Setting the volume per atom of Ga3PN2 (P3m1) through the choice of biaxial strain in the (0001) plane

Which biaxial strain in the (0001) plane gives Ga3PN2 (P3m1) a volume per atom of 13.332 Å³, within 0.030 Å³? Runs with PET-OMAD-S in UPET 0.3.1 settle it. Only -3, -2, -1 and 0 % are available as settings for the runs.

At 0 %, the first result is 13.915 Å³. So far the result is too high, and stretching a crystal usually gives it more volume. The search therefore moves to -1 % and obtains 13.717 Å³.

The linear estimate from the last two runs is about -2.9 %, so the next run is at -3 %, the closest available setting: 13.335 Å³. The result is close enough to 13.332 Å³, and the search ends here.